The goal is a volume per atom of 9.4 Å³, within 0.8 Å³, among 13 crystals of space group I4/mmm. We calculate candidates one by one with PBE in VASP. For each candidate we already know the mean atomic mass, as listed below.

<table>
<tr><th>candidate</th><th>mean atomic mass (u)</th></tr>
<tr><td>Fe2CoNi</td><td>57</td></tr>
<tr><td>SnBi4</td><td>191</td></tr>
<tr><td>LaNi2P2</td><td>64</td></tr>
<tr><td>Co3Cu</td><td>60</td></tr>
<tr><td>Cu2BC2</td><td>32</td></tr>
<tr><td>BaCu2As2</td><td>83</td></tr>
<tr><td>AlCo2Ni</td><td>51</td></tr>
<tr><td>VNi2</td><td>56</td></tr>
<tr><td>Si2Bi2O</td><td>98</td></tr>
<tr><td>SrCo2Ge2</td><td>70</td></tr>
<tr><td>Zr3HfN4</td><td>64</td></tr>
<tr><td>FeRh2Sb</td><td>96</td></tr>
<tr><td>AlNi2Se2</td><td>60</td></tr>
</table>

We choose candidates using a trend from earlier results for crystals of space group I4/mmm: where the mean atomic mass is higher, the volume per atom is mostly larger.

Our first calculation, for BaCu2As2, yields 21.0 Å³. The result is too high. Next comes Cu2BC2, whose mean atomic mass is lower at 32 u, and it yields 9.9 Å³. This crystal matches the target of 9.4 Å³, and the search ends.